The target is a maximum atomic spin moment of 3.21 μB for CaFe2O4 (Cmcm), to within 0.01 μB. The setting varied is strain along [001] under uniaxial stress, and each run uses PBEsol in GPAW. Runs exist for -2, -1, 0, +1 and +2 % only.

At 0 %, the starting point, the result is 3.12 μB. The result falls short of the target. To find the direction, a second run follows at -1 % and yields 3.02 μB.

Drawing a straight line through the two latest results puts the target near +0.9 %. At +1 %, the nearest setting, the result is 3.18 μB. Moving further in the same direction, to +2 %, gives 3.21 μB. The search is complete after four runs, since the result lies within the tolerance.